## Screening crystals that contain aluminium for a chosen band gap

One at a time, 8 crystals that contain aluminium are calculated with rSCAN in GPAW until one has a band gap of 3.422 eV, within 0.100 eV. The structures were relaxed beforehand with PBEsol. For all candidates the mean atomic mass is known beforehand:

| candidate | structure | mean atomic mass (u) |
|---|---|---|
| GaAlP2 | P3m1 | 39.7 |
| TiAlTlAs2 | P-4m2 | 85.8 |
| AlIn2AsP2 | I-4m2 | 65.6 |
| AlInO3 | R3c | 38.0 |
| Al2Ga3BN6 | Cm | 29.8 |
| TiAl4Ni | Amm2 | 35.7 |
| HgAl2Se4 | I-4 | 81.5 |
| ScAlN2 | P3m1 | 25.0 |

The choice is guided by earlier results for crystals that contain aluminium: where the mean atomic mass is higher, values of band gap are mostly lower. First comes GaAlP2, which gives 1.840 eV. Too low. Moving to a lower mean atomic mass, the next candidate is ScAlN2 (25.0 u), which yields 3.491 eV. This is the crystal that was looked for, and the search ends.